Among 13 crystals of three elements, find one with a density of 14.7 g/cm³ (tolerance 0.2 g/cm³). Calculations: MACE-MPA-0 in MACE, one candidate per run.

The mean atomic mass is already known for each candidate:

```
candidate,mean atomic mass (u)
ScCrH2 (Pmmm),24.7
FeNiSn2 (P6/mmm),88.0
V3Fe3Co2 (P-4m2),54.8
Ni3IrGe4 (P2_1/m),82.4
TiTaW2 (P4mm),149.1
NdRh2Si2 (I4/mmm),81.2
CrAuO2 (R-3m),70.2
Zr4Hf3Ge (Pmm2),121.6
NaBiO2 (P4mm),66.0
FePdB2 (I-4m2),46.0
MgHgO2 (P3m1),64.2
Ga2SbAs (Pmm2),84.0
CoNiPd2 (R3m),82.6
```

For crystals of three elements, previous calculations show mean atomic mass and density mostly rising together: a higher mean atomic mass, a higher density. The choice follows from that.

The first candidate is Ga2SbAs, with a density of 5.2 g/cm³.

Fell short. Next, TiTaW2, whose mean atomic mass is higher at 149.1 u, gives 14.8 g/cm³.

That is the one, so no further candidates need to be checked.